Finding the biaxial strain in the (0001) plane at which Ga6AsP5 (P3m1) reaches a given volume per atom

For Ga6AsP5 (P3m1), the volume per atom depends on the biaxial strain in the (0001) plane. Using PET-OMAD-S in UPET 0.3.1, we search for the biaxial strain in the (0001) plane that gives 20.216 Å³, within 0.050 Å³. Consider only -1, 0, +1 and +2 %, since runs at any other setting are not possible here.

The first run, at +1 %, gives 20.851 Å³.
With the value too high, the next setting is chosen on the side indicated by the fact that stretching a crystal usually gives it more volume. This is 0 %, and the result is 20.525 Å³.
From the last two runs, a linear estimate gives −0.9 %. The run at the nearest setting, −1 %, yields 20.203 Å³.
The value is accepted. In total, three runs were made.

The following table lists each run in turn, from first to last.

```
strain (%)  volume per atom (Å³)
1                         20.851
0                         20.525
−1                        20.203
```